### On the biaxial strain in the (010) plane required for a given band gap of ZrHfN2O (Cm)

For ZrHfN2O (Cm), the biaxial strain in the (010) plane is sought at which the band gap comes to 2.152 eV, within 0.005 eV. Each run is a calculation with r2SCAN in VASP. The set of settings at which calculations were possible is limited to 0, +1.5, +3 and +4.5 %.

The starting point is 0 %, for which the calculation returns 2.187 eV.

A value that is too high at an extreme setting leaves only one direction open. Accordingly, +1.5 % was examined next, and it gave 2.154 eV. This value meets the target of 2.152 eV within the tolerance, so no further runs are required.